Finding the biaxial strain in the (001) plane at which SrSe (rock salt) reaches a set strain normal to the plane

Problem: at which biaxial strain in the (001) plane does the strain normal to the plane of SrSe (rock salt) reach 0.64 %, within 0.08 %? Calculations with WC in ABINIT answer this. Results can be obtained for -3, -1.5, +1.5 and +3 %, and for no other settings.

Run one is made at -1.5 % and gives 0.42 %.
Known from physics: a crystal that is stretched in a plane usually gets thinner across it. With the current value too low, the search moves to -3 % and obtains 0.84 %.
The target of 0.64 % lies between the results for -3 % and -1.5 %, which are neighbouring settings, but neither result is within the tolerance. The closest is -3 %, with 0.84 %. A straight line between the two results reaches the target at about -2.3 %.